Goal: the biaxial strain in the (001) plane at which MgO (Pm-3n) has a density of 2.36 g/cm³, within 0.01 g/cm³. Calculations with PET-OMAD-S in UPET 0.3.1. Runs are possible only at -3, -2, -1 and 0 %.

First run at 0 %: 2.29 g/cm³. The value is too low. Since stretching a crystal usually lowers its density, the next setting is -2 %, which gives 2.36 g/cm³. That meets the target of 2.36 g/cm³ within tolerance after two runs. Search complete.